**Search among crystals of space group P3m1 that contain selenium for a crystal with a prescribed effective hole mass**

Calculations with SIESTA at the PBE level were carried out candidate by candidate to find which of 12 crystals of space group P3m1 that contain selenium has an effective hole mass of 0.270 mₑ within 0.010 mₑ.

The band gap of each candidate is known from earlier calculations and is listed in the following table.

| candidate | band gap (eV) |
|---|---|
| Zn2TeSe | 0.708 |
| Zn5PbSe6 | 0.787 |
| Mg6TeSeS4 | 1.295 |
| Mg2Cd2HgSe5 | 0.504 |
| MgCd2Se3 | 1.087 |
| Cd6SeS5 | 0.800 |
| Mg2Cd2SeS3 | 1.279 |
| Mg3CdSe2S2 | 2.177 |
| Zn3CdSe2S2 | 1.408 |
| Zn4TeSeS2 | 0.411 |
| ZnPbTeSe | 0.588 |
| Mg2Zn4SeS5 | 1.933 |

In earlier results for crystals of space group P3m1 that contain selenium, crystals with a larger band gap mostly had a larger effective hole mass as well, which guides the selection here.

Calculated first, Zn3CdSe2S2 has an effective hole mass of 0.321 mₑ.

The value lies above the target, and the next candidate, MgCd2Se3, has a smaller band gap of 1.087 eV. It yields 0.275 mₑ.

This matches the target of 0.270 mₑ within the tolerance, so this crystal is the one in question.